Runs with MACE-MPA-0 in MACE are used to find the biaxial strain in the (100) plane at which KVCu2Se4 (Ama2) reaches a mean nearest-neighbour distance of 2.4996 Å. A deviation of up to 0.0010 Å is accepted. Calculations can be done for -3, -2, -1 and 0 % and for no other setting.

We start at -1 %. The result is 2.4899 Å.

The value so far is too low. We know that stretching a crystal usually moves its atoms apart. This points to 0 % as the next setting. It gives 2.4996 Å. This is within the tolerance of the target, 2.4996 Å. The search ends here, after two runs.